Calculations with PET-OMAD-S, run in UPET 0.3.1, are used here to find the biaxial strain in the (110) plane that brings the mean nearest-neighbour distance of AlCuS2 (I-42d) to 2.278 Å within 0.002 Å. The calculations can only be run at a fixed set of settings: -3, -1.5, 0, +1.5 and +3 %.

To begin with, a calculation at +3 % yields 2.286 Å.

It is well established that stretching a crystal usually moves its atoms apart. Given that the current value is too high, +1.5 % is the natural next choice, and it yields 2.277 Å.

Close enough: the search is complete.